This workflow looks for the strain along [100] under uniaxial stress that brings the volume per atom of TiTa (Cmmm) to 17.096 Å³, with a tolerance of 0.006 Å³. The calculations use PBEsol in GPAW 26.7.0. No run can be made at settings other than -1.5, 0, +1.5 and +3 %.

A first run is made at 0 %. It gives 17.053 Å³. Because stretching a crystal usually gives it more volume, and the value so far is too low, the workflow moves to +3 %. This run gives 17.141 Å³. The last two results define a straight line that reaches the target at about +1.5 %. Since the closest setting available is +1.5 %, the next run uses it and gives 17.096 Å³. That is close enough to the target of 17.096 Å³, and the search stops after three runs.

For reference, the following table gives each run in sequence, as it was performed.

| strain (%) | volume per atom (Å³) |
|---|---|
| 0 | 17.053 |
| 3 | 17.141 |
| 1.5 | 17.096 |